Using PBEsol in VASP 6.6.1, I searched for the biaxial strain in the (001) plane at which the minimum optical phonon frequency of GeSnO4 (Cmmm) equals 109 cm⁻¹, within a tolerance of 1 cm⁻¹. The calculations can only be carried out at -2, -1, 0, +1 and +2 %, so the answer is limited to these settings.

The calculation at 0 %, the first of the series, gave 116 cm⁻¹. The result is too high, but a single run cannot indicate the direction. A second run at −2 % gave 100 cm⁻¹. A linear estimate based on the last two runs gives about −0.9 %, so I took the nearest available setting, −1 %. It gave 109 cm⁻¹. As this is within the tolerance, no further runs were needed. The search took three runs in total.